Finding the strain along [110] under uniaxial stress that gives CdTe (zinc blende) a target transverse strain

Here we search for the strain along [110] under uniaxial stress that brings the transverse strain of CdTe (zinc blende) to 0.536 % within 0.050 %, using MS2 in VASP. We can only run the calculation at the following settings: -1.6, -0.8, +0.8 and +1.6 %.

We start at +1.6 % and obtain −0.554 %. The current value is too low, and since a crystal that is stretched in one direction usually shrinks across it, we choose −0.8 % for the next run. It yields 0.279 %. A straight line through the last two runs reaches the target at about −1.54 %. The nearest setting available is −1.6 %, and it gives 0.541 %. Since this lies within the tolerance, we stop here.